We have 11 crystals of space group P3m1 and want one with a band gap of 1.00 eV, give or take 0.04 eV. Each candidate gets its own PBEsol calculation in FLEUR. A prior relaxation with r2SCAN fixes the crystal structures used here. Below, each candidate appears with its known mean atomic mass.

```
candidate  mean atomic mass (u)
HgCdTe2                  142.05
TaWMo2C4                  75.59
Al2SbAs                   62.66
Ga3AsP2                   57.67
Ta2ReMoP4                 95.99
AlSiP                     28.68
TiSiC2                    24.99
AlGa5As6                  68.76
SrAlSnH                   58.58
TaSi2C3                   45.53
Ta2WMoP4                  95.70
```

Earlier data on crystals of space group P3m1 suggest that the mean atomic mass and the band gap move apart: a higher mean atomic mass mostly comes with a smaller band gap. The choice of candidates follows this.

For Ta2WMoP4, the first candidate, the calculation returns 0.00 eV. To raise the value, we try TiSiC2, with a mean atomic mass of 24.99 u, which is lower. It returns 1.02 eV. This crystal fits the target, and the search finishes after two runs.